PBE calculations in Quantum ESPRESSO, one candidate at a time, are used to find which of 11 films that contain molybdenum reaches a density of states near the Fermi level of 0.52 states/eV per atom within 0.03 states/eV per atom. From earlier calculations, the candidates have the following mean nearest-neighbour distances:

```
candidate	crystal structure	film	mean nearest-neighbour distance (Å)
W5Mo(010)	Cmmm	4.5 Å	2.6019
TiMo2(010)	Fmmm	4.6 Å	2.5621
PtMo(100)	–	11 Å, Mo at the surface	2.6977
WMoSi4(100)	C2/m	3.9 Å	2.5091
Mo5AsP4(10-10)	–	14 Å, As at the surface	2.4204
MoN(110)	I4/mmm	4.0 Å	1.9683
Mo5P2C3(11-20)	–	7 Å, P at the surface	2.2186
MoP2(100)	C2/m	14.9 Å	2.4110
HfMo(010)	Cmmm	14.7 Å	2.7747
W2MoSi6(001)	Immm	9.7 Å	2.5716
W2MoSi5Ge(010)	Cm	6.9 Å	2.5511
```

Guided by earlier results, in which films that contain molybdenum with a larger mean nearest-neighbour distance mostly show a higher density of states near the Fermi level, the search proceeds accordingly.

1. For HfMo(010), the first candidate, the density of states near the Fermi level is 1.07 states/eV per atom.
2. This is too high, so a crystal with a smaller mean nearest-neighbour distance follows: Mo5AsP4(10-10) (2.4204 Å), giving 0.52 states/eV per atom.

The search stops here: this is the crystal sought.